To find which of 12 films with (0001) faces reaches a work function of 4.150 eV to within 0.060 eV, candidates were calculated in turn using r2SCAN as implemented in VASP 6.6.1.

The table below lists the candidates together with their mean nearest-neighbour distance, taken from earlier calculations.

```json
[
  {"candidate": "GaP(0001)", "crystal structure": "R-3m", "film": "19.1 Å", "mean nearest-neighbour distance (Å)": 2.302},
  {"candidate": "Mg2PtSn(0001)", "crystal structure": "P6_3/mmc", "film": "16.9 Å", "mean nearest-neighbour distance (Å)": 2.711},
  {"candidate": "LiZn3(0001)", "crystal structure": "P6_3/mmc", "film": "4.3 Å", "mean nearest-neighbour distance (Å)": 2.646},
  {"candidate": "Li(0001)", "crystal structure": "R-3m", "film": "22.3 Å", "mean nearest-neighbour distance (Å)": 3.022},
  {"candidate": "Al4CoIr2(0001)", "crystal structure": "R-3m", "film": "6.6 Å", "mean nearest-neighbour distance (Å)": 2.470},
  {"candidate": "Al(0001)", "crystal structure": "P6_3/mmc", "film": "11.8 Å", "mean nearest-neighbour distance (Å)": 2.808},
  {"candidate": "ZnAg3(0001)", "crystal structure": "P6_3/mmc", "film": "6.9 Å", "mean nearest-neighbour distance (Å)": 2.838},
  {"candidate": "WMo2(0001)", "crystal structure": "CdI2 type", "film": "8.2 Å", "mean nearest-neighbour distance (Å)": 2.583},
  {"candidate": "B(0001)", "crystal structure": "R-3m", "film": "4.2 Å", "mean nearest-neighbour distance (Å)": 1.704},
  {"candidate": "WSi2(0001)", "crystal structure": "P6_222", "film": "11.0 Å", "mean nearest-neighbour distance (Å)": 2.496},
  {"candidate": "NbSi2(0001)", "crystal structure": "P6_222", "film": "4.4 Å", "mean nearest-neighbour distance (Å)": 2.570},
  {"candidate": "Te(0001)", "crystal structure": "P3_121", "film": "10.0 Å", "mean nearest-neighbour distance (Å)": 2.774}
]
```

For films with (0001) faces, earlier calculations indicate that the work function is mostly smaller where the mean nearest-neighbour distance is larger. The search made use of this. A calculation for WSi2(0001), the first candidate, yields 4.221 eV. Too high a value calls for a larger mean nearest-neighbour distance, so NbSi2(0001), with 2.570 Å, follows and gives 4.334 eV. The value for NbSi2(0001) departs from the expected trend, and the mean nearest-neighbour distance is therefore not all that counts. Since the value exceeds the target, the next candidate is LiZn3(0001), whose mean nearest-neighbour distance is larger at 2.646 Å. Its result is 3.892 eV. The result lies below the target, and the search moves to a smaller mean nearest-neighbour distance. For WMo2(0001) (2.583 Å) the calculation yields 4.127 eV. This crystal is therefore the one that was sought, and the search ended there.